# Biaxial strain in its plane as a means of setting the film height of WSeS (single layer)

At which biaxial strain in its plane does the film height of WSeS (single layer) reach 3.172 Å, within 0.005 Å? Calculations with PBEsol in VASP are used to answer this. Calculations are available at -1.5, 0, +1.5 and +3 % and at no other settings.

We begin at 0 %, where the calculation yields 3.243 Å. Too high as it stands, the result leaves open which direction to take, so a second calculation follows at -1.5 %. It yields 3.280 Å. Fitting a straight line to the last two runs gives an estimate of about +2.9 % for the target. With +3 % as the nearest available setting, the result is 3.173 Å. Since this falls within the tolerance, the search is complete.